Our question concerns Al3Ni (R-3m): what thickness of a film with (11-20) faces brings its work function to 4.272 eV, give or take 0.010 eV? To find out, we run PBEsol calculations in VASP 6.6.1. The set of possible settings is fixed: runs can be made at 4.2, 5.6, 7 and 8.4 Å, but not at any other value.

A first run at 8.4 Å gives a value of 4.224 eV.

Run one took an extreme setting and fell short. Settings on one side are all that is left. Trying 7 Å gives 4.267 eV.

This result is within the tolerance, which completes the search.